Search among 10 crystals of space group P3m1 that contain antimony for a basal-plane lattice thermal conductivity at 300 K of 33.55 W/(m K) within 0.90 W/(m K), calculating one candidate at a time with PBEsol in VASP.

Debye temperature for each candidate, from earlier calculations:

| candidate | elastic Debye temperature (K) |
|---|---|
| Al3SbP2 | 399 |
| Al3Sb2As | 305 |
| Al2GaSb3 | 272 |
| B3SbAsP | 643 |
| Al3Ga3Sb5As | 273 |
| AlGaInSb3 | 231 |
| GaB2Sb3 | 328 |
| In3SbAsP | 227 |
| Al2GaInSb4 | 241 |
| Al3GaIn2Sb6 | 236 |

The choice is guided by earlier results for crystals of space group P3m1 that contain antimony: where the Debye temperature is higher, the basal-plane lattice thermal conductivity at 300 K is mostly higher.

Run 1 is AlGaInSb3, with basal-plane lattice thermal conductivity at 300 K at 13.89 W/(m K).

The value lies below the target, and a candidate with a higher Debye temperature is taken: Al3Ga3Sb5As (273 K), which gives 22.36 W/(m K).

The last two results, joined by a straight line, reach the target at a Debye temperature of approximately 328 K. The next candidate is therefore GaB2Sb3 (328 K), giving 33.71 W/(m K).

This crystal lies within tolerance of the target, and the search is complete.